Share of P replaced by As as a control of the longitudinal speed of sound in AlB2SbP2 (P3m1)

For AlB2SbP2 (P3m1), we seek the share of P replaced by As giving a longitudinal speed of sound of 7.265 km/s, with a tolerance of 0.060 km/s, from HSE06 calculations carried out in the unnamed code. Calculations are available only at 0, 25, 50, 75 and 100 %.

The first run, at 75 %, gives 6.639 km/s.

The value is too low. One run cannot indicate the direction, so we add a second run at 100 %, which gives 6.365 km/s.

A straight line through the two most recent points meets the target near 18 %. The run at 25 %, the nearest possible setting, yields 7.238 km/s.

With this, the search for 7.265 km/s is complete after three runs.

The runs described above are listed below in the order in which they were made.

| share replaced (%) | longitudinal speed of sound (km/s) |
|---|---|
| 75 | 6.639 |
| 100 | 6.365 |
| 25 | 7.238 |